The task is to find the biaxial strain in the (001) plane that brings the strain normal to the plane of PdIrSi2 (Pmn2_1) to -2.600 %, within 0.300 %, using PET-MAD-S 1.6 in UPET 0.3.1. Our options for the calculation are -3, -1.5, +1.5 and +3 %. Any answer has to be one of these.

At -3 %, the first calculation comes out at 2.606 %. Here is the reasoning. The value is too high, and a crystal that is stretched in a plane usually gets thinner across it. Following that, we pick +1.5 % and get -1.245 %. Put a straight line through the last two results and it crosses the target around +3.1 %. The closest setting on offer is +3 %, which gives -2.479 %. So +3 % is our answer, with -2.479 %, found in three runs.